Using PBEsol in SIESTA 5.4.2, we look for the strain along [110] under uniaxial stress that brings the transverse strain of Al5Ni3Cu2 (P4/mmm) to -0.849 %, allowing a tolerance of 0.090 %. It should be kept in mind that the calculations were restricted to -3, -1.5, +1.5 and +3 %.

The first run, at +1.5 %, gives -0.415 %. The current value is too high, and the physics offers a clear guide here: a crystal that is stretched in one direction usually shrinks across it. Following this, the search turns to +3 %, where the value is -0.858 %. The value falls within the tolerance, and the search stops here, having used two runs.